# Screening crystals of space group P4/mmm by mean nearest-neighbour distance

We searched 10 crystals of space group P4/mmm for a mean nearest-neighbour distance of 2.214 Å within 0.030 Å, running PBE in VASP 6.6.1 on one candidate at a time.

The mean atomic mass was already known for each candidate and is listed below.

| candidate | mean atomic mass (u) |
|---|---|
| InCuPt2 | 142.1 |
| Ca2VCoO6 | 28.6 |
| LaLuSc2O6 | 50.0 |
| Sr2InAgO4 | 57.7 |
| Ba4Ti5PbO15 | 49.4 |
| Sr2VPtO6 | 51.7 |
| MnAl2Ni | 41.9 |
| NaSmS2 | 59.4 |
| NiRuGe2 | 76.3 |
| Sr3Ti2PbO9 | 47.3 |

We relied on a trend seen earlier for crystals of space group P4/mmm, where those with a higher mean atomic mass mostly also had a larger mean nearest-neighbour distance. For the first candidate, Sr3Ti2PbO9, the mean nearest-neighbour distance came out as 2.148 Å. Too low: the next choice was Sr2VPtO6, whose mean atomic mass was higher at 51.7 u. The result was 2.105 Å. The step to Sr2VPtO6 led away from the target, against expectation, so the mean atomic mass did not tell the whole story. The search continued. Since the result was too low, we chose NaSmS2, with a higher mean atomic mass of 59.4 u. It gave 2.792 Å. The value exceeded the target, so we moved to a lower mean atomic mass and took Sr2InAgO4 (57.7 u), which gave 2.214 Å. That matched the target of 2.214 Å, so the search stopped after four runs.